In this example, the question is which of 12 crystals of four elements has a mean nearest-neighbour distance of 3.1576 Å, within 0.0300 Å. We calculate the mean nearest-neighbour distance for one candidate at a time, using MACE-MPA-0 in MACE.

As a starting point, the known mean atomic mass of every candidate is listed in the table below.

| candidate | structure | mean atomic mass (u) |
|---|---|---|
| Mg3Zn2CdO6 | P1 | 34.3 |
| LaYGa2O6 | P3m1 | 46.3 |
| Cu3AsSe2S2 | P-42m | 61.0 |
| Mg3MnZn2O6 | P3m1 | 29.6 |
| Ge6Sn2TeSe7 | Pm | 84.6 |
| CsCaYTe3 | Cmcm | 107.4 |
| TaWMoN3 | P-6 | 83.8 |
| HfTa2VO8 | C222 | 59.9 |
| ZrAl2PbO6 | R32 | 44.8 |
| MgCoPCl | I-4m2 | 37.4 |
| TaNbCN | Pm | 75.0 |
| CsHfCu3Se4 | P-43m | 90.9 |

What do earlier results for crystals of four elements tell us? Mostly, a higher mean atomic mass goes together with a larger mean nearest-neighbour distance, and we will let this guide the choice.

Starting with CsHfCu3Se4, the calculation yields 2.6066 Å. This is too low, so a crystal with a higher mean atomic mass is taken next: CsCaYTe3, with 107.4 u. It gives 3.1605 Å. Here we have found the crystal we wanted, after two runs.